Among 12 crystals of space group C2/c, which one reaches a band gap of 10.1 eV, within 0.3 eV? Candidates are calculated one by one with GLLB-SC in GPAW. Before these runs, all structures were relaxed with r2SCAN. The table lists the known mean atomic mass for each candidate.

<table>
<tr><th>candidate</th><th>mean atomic mass (u)</th></tr>
<tr><td>SiO2</td><td>20</td></tr>
<tr><td>Cd2As3I</td><td>96</td></tr>
<tr><td>Ta2O5</td><td>63</td></tr>
<tr><td>V2O5</td><td>26</td></tr>
<tr><td>Pb3TeSe2</td><td>151</td></tr>
<tr><td>TiSi2O6</td><td>22</td></tr>
<tr><td>Si2GeO6</td><td>25</td></tr>
<tr><td>CO2</td><td>15</td></tr>
<tr><td>CaZnSi2O6</td><td>26</td></tr>
<tr><td>GeO2</td><td>35</td></tr>
<tr><td>SrTe2C2N2</td><td>56</td></tr>
<tr><td>YIn2N3</td><td>60</td></tr>
</table>

For crystals of space group C2/c, earlier results suggest that a higher mean atomic mass usually comes with a smaller band gap, so the choice follows that trend.

Starting with Si2GeO6, the result is 6.5 eV.

With the last result too low, CO2 follows (mean atomic mass 15 u, which is lower), and it gives 10.8 eV.

From a linear estimate, the target should be near a mean atomic mass of 17 u. Among the remaining crystals, SiO2 (20 u) is closest and gives 10.1 eV.

Close enough: this is the crystal that was wanted.